# Target Young's modulus in crystals of space group Imm2

Goal: a Young's modulus of 90 GPa, within 3 GPa, among 8 crystals of space group Imm2. Method SevenNet-0, program SevenNet, one crystal per run. Known values of formation energy from previous calculations, per candidate:

```
candidate   formation energy (eV/atom)
AlGa3InN5                       -0.552
AlGa3InAs5                      -0.347
In5Sb2As3                       -0.176
In3AsPN                          0.024
Mg2Zn3O5                        -1.939
AlGa3InSb5                      -0.140
AlGa3InP5                       -0.420
HfTaCrN3                        -1.060
```

Among crystals of space group Imm2, those with a higher formation energy have mostly had a lower Young's modulus in earlier results, so the search uses formation energy as a guide.

The first candidate, Mg2Zn3O5, gives 111 GPa.

Above target. The next candidate, HfTaCrN3, has a higher formation energy of -1.060 eV/atom and returns 92 GPa.

Accepted as the crystal looked for. Total: two runs.